This section describes a search among 12 crystals that contain mercury for a longitudinal speed of sound of 3.43 km/s, within a tolerance of 0.07 km/s. Each candidate was calculated in turn with PBE as implemented in SIESTA. Earlier calculations give the mean nearest-neighbour distance of every candidate. These values are collected in the table below.

\begin{tabular}{lrr}
\hline
candidate & structure & mean nearest-neighbour distance (Å) \\
\hline
ZrCu2Hg & Heusler & 2.76 \\
HgRu2Si & P4/mmm & 2.61 \\
HgS & zinc blende & 2.60 \\
HgAl2Se4 & spinel & 2.61 \\
HgZnTe2 & R3m & 2.75 \\
HgCdTe2 & R3m & 2.87 \\
Cd3HgS4 & P-43m & 2.56 \\
LuHg & CsCl type & 3.11 \\
HgCdTe2 & P-4m2 & 2.85 \\
HgZnTe2 & P-4m2 & 2.76 \\
HgTe & wurtzite & 2.84 \\
Zn2Hg2Te3S & Pmm2 & 2.59 \\
\hline
\end{tabular}

The choice is guided by earlier results for crystals that contain mercury: those with a larger mean nearest-neighbour distance mostly have a lower longitudinal speed of sound.

The first candidate is HgS, whose longitudinal speed of sound comes out as 3.13 km/s. Too low a value calls for a smaller mean nearest-neighbour distance. The next candidate is Cd3HgS4, at 2.56 Å, and it gives 3.98 km/s. A linear estimate from the last two results places the target near a mean nearest-neighbour distance of 2.59 Å. The closest remaining candidate is Zn2Hg2Te3S, at 2.59 Å, which gives 3.44 km/s. The search is complete: this is the crystal being looked for.